For Ni3W4 (Fmm2), we searched for the share of W replaced by Mn yielding a density of states near the Fermi level of 0.936 states/eV per atom within 0.005 states/eV per atom, with each run calculated at the vdW-DF-cx level in VASP. All calculations were carried out on structures that had been relaxed beforehand using PBE. Runs can be carried out only at 0, 6.25, 12.5 and 25 %, with no intermediate settings.

A first calculation at 12.5 % gives a value of 0.898 states/eV per atom. This is too low, and since a single run does not show which direction to take, a second run was made at 25 %, giving 0.933 states/eV per atom. Since this is within the tolerance, the search is complete after two runs.